The target is a maximum zone-centre phonon frequency without LO shift of 292.0 cm⁻¹, within 30.0 cm⁻¹, among 14 crystals that contain zinc. Each candidate's maximum zone-centre phonon frequency without LO shift is calculated in turn with MACE-MPA-0+D3(BJ) in MACE 0.3.16.

The mean atomic mass of each candidate is already known and is listed below.

```
candidate,mean atomic mass (u)
Mg3ZnSi4As8 (P1),53
ZnCdCl4 (C2/m),53
SrLaNbZnO6 (F-43m),48
MgZn3CdSe5 (R3m),73
Mg3Zn2CdS6 (P3m1),42
Mg3Zn2Hg3S8 (C2/m),66
Mg3Zn2Pb3S8 (C2/m),68
ZrZnAl2N4 (Pm),33
Zn2CdTe3 (Cmc2_1),104
ZnSe3C (R-3c),63
ZnTe (wurtzite),96
ZnSiO3 (Amm2),28
Mg2Zn3O5 (I-4m2),32
CaZn2P2 (P-3m1),47
```

For crystals that contain zinc, earlier results show a lower maximum zone-centre phonon frequency without LO shift mostly in those with a higher mean atomic mass. The search follows this.

For ZnTe, the first candidate, the result is 180.1 cm⁻¹. That is too low, so the next candidate has a lower mean atomic mass: MgZn3CdSe5, at 73 u. It gives 316.6 cm⁻¹. That meets the target of 292.0 cm⁻¹, and the search stops after two runs.